Searching crystals of four elements for a wanted elastic constant C11

The task is to find, among 8 crystals of four elements, a crystal with an elastic constant C11 of 186 GPa within 9 GPa. We calculate one candidate after another with PBEsol, using VASP. From earlier calculations, I already know the formation energy of every candidate:

| candidate | formation energy (eV/atom) |
|---|---|
| Ba2PdWO6 (Fm-3m) | -2.25 |
| CdCu2SiTe4 (I-42m) | -0.14 |
| Rb2Ca2SbAs (P4mm) | -0.82 |
| Ba2TiSnO6 (P4mm) | -2.77 |
| HfTiPb2O6 (P4/mmm) | -2.51 |
| CaMg2SbAs (P-3m1) | -0.81 |
| Y2ScAlN4 (P-42m) | -1.46 |
| Ta2VCN2 (P3m1) | -0.97 |

The choice follows a trend from earlier results. In crystals of four elements, the elastic constant C11 is mostly lower when the formation energy is higher.

The search opens with CdCu2SiTe4, which gives 76 GPa. Because the result is too low, we move to a lower formation energy and choose CaMg2SbAs (-0.81 eV/atom). Its result is 91 GPa. With the result below the target, we turn to a lower formation energy. The candidate Y2ScAlN4 has a formation energy of -1.46 eV/atom and gives 181 GPa. The result falls within the tolerance, so this is the crystal the search is after.